Calculations with LDA in CP2K determine the biaxial strain in the (100) plane at which the density of Al2CoNi (P4/mmm) comes to 6.289 g/cm³, within 0.010 g/cm³. The accessible settings are limited to -1.2, 0, +1.2 and +2.4 %.

The first run, at 0 %, gives 6.440 g/cm³. The value so far is too high. Since stretching a crystal usually lowers its density, the next setting is +1.2 %, which gives 6.374 g/cm³.

A straight line through the last two runs reaches the target at about +2.7 %. The nearest available setting, +2.4 %, gives 6.294 g/cm³. The result is within the tolerance, so the search stops here, after three runs.

The following table collects each run described, in chronological order.

```json
[
  {"strain (%)": 0, "density (g/cm³)": 6.440},
  {"strain (%)": 1.2, "density (g/cm³)": 6.374},
  {"strain (%)": 2.4, "density (g/cm³)": 6.294}
]
```